The goal is a crystal with an effective hole mass of 0.33 mₑ, within 0.06 mₑ. The candidates are 14 crystals of three elements. We compute them one after another with rev-vdW-DF2 in Quantum ESPRESSO.

For each candidate, the minimum direct gap is known from previous calculations. These values are shown below.

| candidate | structure | minimum direct gap (eV) |
|---|---|---|
| GaBP2 | P-6m2 | 1.0 |
| PbSeO3 | P2_1/m | 2.9 |
| GeSnS2 | Pmn2_1 | 1.1 |
| WMoSe4 | Pmma | 1.1 |
| LiSbO2 | P4mm | 1.8 |
| AlSbO3 | P4mm | 2.0 |
| PtBrCl | Cc | 1.2 |
| WMo3O12 | Cm | 2.5 |
| BaSnO2 | Pma2 | 1.8 |
| Sn8TeO7 | Cm | 1.4 |
| B6AsN5 | P-6m2 | 0.5 |
| CdSn3O4 | P4mm | 1.2 |
| GaBN2 | P-62m | 2.4 |
| CaPbF4 | P4/nmm | 4.3 |

Among crystals of three elements, those with a larger minimum direct gap mostly have a larger effective hole mass, according to earlier results. The search uses this trend.

LiSbO2 is calculated first. The result is 0.99 mₑ. Since the value is above the target, we try GeSnS2, with a smaller minimum direct gap of 1.1 eV. This gives 0.32 mₑ. The search is complete after two runs, as this crystal meets the target within the tolerance.